A wanted effective electron mass among crystals that contain potassium

Among 11 crystals that contain potassium, which one comes to an effective electron mass of 0.71 mₑ, within 0.06 mₑ? To find out, vdW-DF-cx calculations are run in SIESTA, one crystal at a time. From previous calculations, the minimum direct gaps of the candidates are:

| candidate | structure | minimum direct gap (eV) |
|---|---|---|
| KNaAl2Te4 | I422 | 1.528 |
| K4ZnHgCl8 | Pm | 3.130 |
| KAl2TlCl8 | Cmmm | 3.723 |
| K4Br2O | I4/mmm | 1.132 |
| KAl2TlH8 | Cmmm | 2.578 |
| KAl2TlF8 | Cmmm | 5.973 |
| K2NaRhF6 | Fm-3m | 1.948 |
| K3LaCl6 | Fm-3m | 4.647 |
| KCdHCO3 | P-6m2 | 1.404 |
| KPbCl3 | cubic perovskite | 1.880 |
| K3NbO8 | I-42m | 2.875 |

For crystals that contain potassium, earlier results suggest that minimum direct gap and effective electron mass rise together: a larger minimum direct gap usually means a larger effective electron mass. This is how the candidates are chosen.

The search begins with KAl2TlCl8, whose effective electron mass is 0.59 mₑ.

The result is too low. We move to a crystal with a larger minimum direct gap, K3LaCl6 (4.647 eV), which gives 0.50 mₑ.

The result for K3LaCl6 moved away from the target, against the rule of thumb. So minimum direct gap alone does not settle it, and the search goes on. Since the value lies below the target, we take KAl2TlF8, whose minimum direct gap is larger at 5.973 eV. Its result is 0.73 mₑ.

Since this lies within the tolerance, the search ends with this crystal.